## Finding the pressure that gives TaCrC2 (P-6m2) a target Fermi velocity

The task is to find the pressure at which TaCrC2 (P-6m2) has a Fermi velocity of 3.654 ×10⁵ m/s, to within 0.010 ×10⁵ m/s. The calculations use PBE in FLEUR MaX-R8.1. We can only run the calculation at the following settings: 0, 5, 10 and 20 GPa.

Our first calculation is at 0 GPa. It gives 3.516 ×10⁵ m/s. The first run used a setting at one end of the range, and its value came out too low. That leaves only settings on one side, so the next run uses 5 GPa, which gives 3.588 ×10⁵ m/s. Drawing a straight line through the last two points, we expect the target at about 9.6 GPa. At 10 GPa, the nearest setting we can use, the result is 3.657 ×10⁵ m/s. That is within the tolerance, and the search ends here.